This entry follows a search among 13 films that contain silicon for a work function of 4.86 eV, to within 0.08 eV. Each candidate was calculated in turn with PBEsol in VASP.

Previous calculations already provide the mean nearest-neighbour distance for all candidates. They are collected in the table.

```
candidate        crystal structure                     film  mean nearest-neighbour distance (Å)
SrSi2(100)                I4_1/amd                    4.4 Å                                 2.56
BSi2As(110)                  I-42d                    5.4 Å                                 2.04
ZrTiSi4(110)                  F222                    6.4 Å                                 2.50
HfNiSi(110)           half-Heusler                    6.1 Å                                 2.38
NiPdSi(10-10)                P-62m                   15.8 Å                                 2.34
Ti2Al3Si(010)                    –  12 Å, Si at the surface                                 2.71
BaSi(100)                     Cmcm                    9.9 Å                                 2.85
TiTaSi2(11-20)               P-6m2                    4.4 Å                                 2.55
W2MoSi6(100)                  C2/m                    7.8 Å                                 2.54
Si3C(11-20)                    R3m                    8.2 Å                                 2.00
PdPt4Si2Ge(010)                  –  12 Å, Pd at the surface                                 2.38
CeIr2Si2(100)               I4/mmm                    6.1 Å                                 2.50
TiNiSi2(100)                Pmn2_1                    3.8 Å                                 2.36
```

Earlier data on films that contain silicon point the way here. Those with a larger mean nearest-neighbour distance mostly show a smaller work function.

First in line is ZrTiSi4(110). Its work function is 4.04 eV. Below the target, so the search turns to a smaller mean nearest-neighbour distance. For NiPdSi(10-10), with a mean nearest-neighbour distance of 2.34 Å, the result is 4.81 eV. The search is finished: this is the crystal that was sought, found after two runs.